Target change in volume per atom of GeTeO4 (Cmmm) by varying the pressure

Using UPET 0.3.1 and PET-MAD-S 1.6, we sought the pressure at which the change in volume per atom of GeTeO4 (Cmmm) comes to -4.54 %, with a tolerance of 0.30 %. The calculations are limited to 5, 10, 15 and 20 GPa.

The first run, at 15 GPa, gives -6.64 %. Since the value is too low and one run leaves the direction open, we test 10 GPa and get -4.67 %. The result is within tolerance, which ends the search after two runs.